I wanted to find out which of 10 films that contain silicon had a work function of 4.419 eV, within 0.040 eV. The candidates were calculated one at a time with PBE in GPAW 26.7.0.

The table below lists the mean nearest-neighbour distance of each candidate, taken from earlier calculations.

\begin{tabular}{lrrr}
\hline
candidate & crystal structure & film & mean nearest-neighbour distance (Å) \\
\hline
CoSi(001) & P2\_13 & 6.6 Å & 2.311 \\
HfPdSi(001) & Pnma & 3.8 Å & 2.490 \\
TiNbSi4(110) & F222 & 6.3 Å & 2.459 \\
SrAl2Si2(11-20) & P-3m1 & 6.3 Å & 2.623 \\
NiRuSiGe(100) & P2\_1 & 4.7 Å & 2.415 \\
TaSiC2(11-20) & R3m & 4.8 Å & 1.900 \\
SrSi(001) & Cmcm & 10.1 Å & 2.836 \\
MnSi(001) & P2\_13 & 4.5 Å & 2.362 \\
MoSiGe(010) & P2\_1/m & 3.4 Å & 2.471 \\
TiSi2(001) & Fddd & 10.7 Å & 2.527 \\
\hline
\end{tabular}

The choice was guided by earlier results for films that contain silicon, in which a larger mean nearest-neighbour distance was mostly found together with a smaller work function.

I started with TiNbSi4(110), which gave 4.161 eV.

This was too low, so a crystal with a smaller mean nearest-neighbour distance was chosen next: MnSi(001), whose mean nearest-neighbour distance was 2.362 Å. It gave 4.398 eV.

This was the crystal that was being looked for, so the search ended.